Using VASP with SCAN, we search for the pressure giving MgAg (CsCl type) a mean nearest-neighbour distance of 2.70 Å, within 0.01 Å. Any run has to use one of 0, 4, 8, 12 and 16 GPa.

A first run at 0 GPa returns 2.83 Å.

So far the result is too high. Given that pressure usually brings the atoms closer together, 8 GPa is the natural next step, and it gives 2.76 Å.

A straight line through the last two runs reaches the target at about 14.9 GPa. The nearest available setting is 16 GPa, which gives 2.70 Å.

Since this falls within the tolerance, no further run is needed.